Among 9 crystals with the Heusler structure, I searched for one with a density within 0.3 g/cm³ of 8.6 g/cm³, calculating the candidates one at a time with vdW-DF-C09 in SIESTA.

The table below gives the known mean atomic mass of every candidate.

| candidate | mean atomic mass (u) |
|---|---|
| MgScAg2 | 71.25 |
| TaCo2Sn | 104.38 |
| MgZnAg2 | 76.36 |
| V2RuRe | 97.29 |
| LiMg2Ga | 31.32 |
| TiGaNi2 | 58.74 |
| LiMg2Ag | 40.86 |
| TiMnRh2 | 77.16 |
| MnAlNi2 | 49.83 |

I relied on a trend seen in earlier results for crystals with the Heusler structure: where the mean atomic mass is higher, the density is mostly higher as well.

A first run for TaCo2Sn gives 12.2 g/cm³. Too high, so I looked for a lower mean atomic mass and took MgScAg2 (71.25 u). The result is 6.4 g/cm³. The linear estimate from the last two results is a mean atomic mass of about 83.82 u. Among the remaining crystals, TiMnRh2 with 77.16 u is nearest, and its result is 9.1 g/cm³. A straight line through the last two results puts the target at a mean atomic mass of about 76.07 u. Of the remaining candidates, MgZnAg2 comes nearest, at 76.36 u. It gives 7.8 g/cm³. I made four runs in total and did not find the crystal I was looking for. By the rule behind the search and the values obtained, its mean atomic mass should lie between 76.36 u and 77.16 u. None of the candidates left untried falls in that window. The nearest value came from TiMnRh2, with 9.1 g/cm³.